Reaching a chosen volume per atom in Al3B5N8 (Pmm2) by adjusting the pressure

The target is a volume per atom of 9.33 Å³ (within 0.02 Å³) for Al3B5N8 (Pmm2). Calculations with vdW-DF-cx in SIESTA 5.4.2 locate the required pressure. The accessible settings are limited to 0, 1, 2 and 3 GPa.

We start at 0 GPa and obtain 9.83 Å³.

Physical reasoning sets the next step: pressure lowers the volume per atom. As the value is too high, the search continues at 1 GPa and obtains 9.64 Å³.

The linear estimate from the last two runs is about 2.6 GPa. At 3 GPa, nearest to it, the result is 9.34 Å³.

This value is within the tolerance, and the search stops here after three runs.